### Tuning the maximum zone-centre vibration frequency of ScN (rock salt) by share of Sc replaced by In

Aim of this experiment: find the share of Sc replaced by In that brings the maximum zone-centre vibration frequency of ScN (rock salt) to 534.4 cm⁻¹ (tolerance 1.0 cm⁻¹). Method: PBEsol, as implemented in VASP 6.6.1. Each run must use one of the settings 0, 25, 50, 75 and 100 %. Other settings are not available.

At 25 %, the first calculation gives 531.8 cm⁻¹.

Too low. To learn the direction, we make a second run at 75 %, which yields 489.8 cm⁻¹.

That moved away from the target, so the next run is at 0 %, on the other side. Result: 534.8 cm⁻¹.

The result is within the tolerance, which completes the search. In total we made three runs.

By interpolation between the runs, the setting for exactly 534.4 cm⁻¹ is about 3.3 %.